Calculations with PBE in Quantum ESPRESSO 7.5 are used to find the pressure at which CrB2 (P6/mmm) attains a net spin moment per atom of 0.366 μB, to within 0.007 μB. Runs can be carried out at 0, 4, 8 and 16 GPa, and at no other setting.

At 0 GPa, the initial run gives 0.399 μB. The value from the first run, made at the end of the available range, is too high. The search accordingly moves to the settings that remain on one side, beginning with 8 GPa, which gives 0.311 μB. A linear estimate from the last two results places the target near 3.0 GPa. The closest setting available, 4 GPa, yields 0.361 μB. This value lies within the tolerance of the target, so the search stops here.

The table below collects the runs described above in chronological order.

```
pressure (GPa)	net moment per atom (μB)
0	0.399
8	0.311
4	0.361
```